### Target minimum direct gap: a search among crystals that contain silicon

This workflow searches 16 crystals that contain silicon for a minimum direct gap of 4.8 eV, accepting results within 0.2 eV. Each candidate is calculated in turn with r2SCAN+rVV10 in VASP 6.6.1. The geometries used here were obtained from an earlier relaxation with r2SCAN. The mean atomic mass of each candidate is already known and is listed below.

```
candidate         mean atomic mass (u)
TiSi3O8 (P3m1)                      22
Si3Sn (R3m)                         51
HfSi2GeO8 (P3)                      36
WSiSn2O8 (R3m)                      48
ZrSiSn2O6 (Amm2)                    45
Ca2SiO4 (P-3m1)                     25
CdCu2SiSeS3 (Cm)                    55
HfSi2GeO8 (Immm)                    36
Si5Ge7 (Cm)                         54
SiGeSn2O8 (I-4)                     39
SiO2 (rutile)                       20
HfSiGeO6 (P2)                       42
MgSiN2 (R-3m)                       20
Ca2SiO4 (P6_3mc)                    25
HfSi3C4 (P3m1)                      39
Rb2SiF6 (Fm-3m)                     35
```

Earlier results for crystals that contain silicon show that those with a higher mean atomic mass mostly have a smaller minimum direct gap, and this guides the choice of the next candidate.

The first candidate is Ca2SiO4 (P6_3mc), with a calculated minimum direct gap of 3.7 eV. The last result is short of the target, so the search moves to SiO2, which has a lower mean atomic mass (20 u). It returns 6.5 eV. A linear estimate from the last two results suggests a mean atomic mass of roughly 23 u. The nearest remaining candidate is TiSi3O8, at 22 u, which yields 4.8 eV. As this falls within the tolerance, the search ends with this crystal after three runs.